For Ga2SbAs (P3m1), the biaxial strain in the (0001) plane is sought that gives a volume per atom of 26.90 Å³, with a tolerance of 0.06 Å³. All runs use PBE in VASP 6.6.1. The protocol allows calculations at 0, +1, +2 and +3 % and at no intermediate or further settings.

Starting at +3 %, the calculation yields 28.14 Å³. At this stage the result is too high, and stretching a crystal usually gives it more volume. Setting +2 % is therefore run next. It gives 27.73 Å³. On a linear estimate the target lies at about 0.0 %. Of the settings available, 0 % is nearest. It gives 26.88 Å³. With this result inside the tolerance, the search is concluded.

All calculations performed are summarised in the following table, in chronological order.

```
strain (%)  volume per atom (Å³)
3                          28.14
2                          27.73
0                          26.88
```